Which of 14 crystals that contain magnesium has a volume per atom of 18.508 Å³, within 0.800 Å³? Candidates are calculated one at a time with r2SCAN+rVV10 in VASP. Known mean atomic mass for all candidates:

| candidate | structure | mean atomic mass (u) |
|---|---|---|
| MgBeC4 | Cmmm | 14 |
| MgSnO2 | P4mm | 44 |
| BaMg2Sb2 | P-3m1 | 86 |
| KMgBO3 | P6_3/mmc | 20 |
| MgCdPb2O4 | P4mm | 77 |
| Mg2SeS | P4/mmm | 40 |
| LiMgP | half-Heusler | 21 |
| BaMgGa3 | I-4m2 | 74 |
| Mg2SO | P4/mmm | 24 |
| Mg3BeTe4 | P-43m | 74 |
| MgSnSe2 | P4/nmm | 75 |
| MgPbS2 | R3m | 74 |
| MgHgTe2 | P-4m2 | 120 |
| Mg2IBr3 | P3m1 | 69 |

For crystals that contain magnesium, the volume per atom is mostly larger where the mean atomic mass is higher, according to earlier results. The next candidate is chosen on this basis.

The search starts with Mg2IBr3, whose volume per atom comes out as 28.352 Å³.

Next, with a lower mean atomic mass: Mg2SeS (40 u), giving 18.824 Å³.

Mg2SeS gives 18.824 Å³, which meets the target of 18.508 Å³. The search took two runs.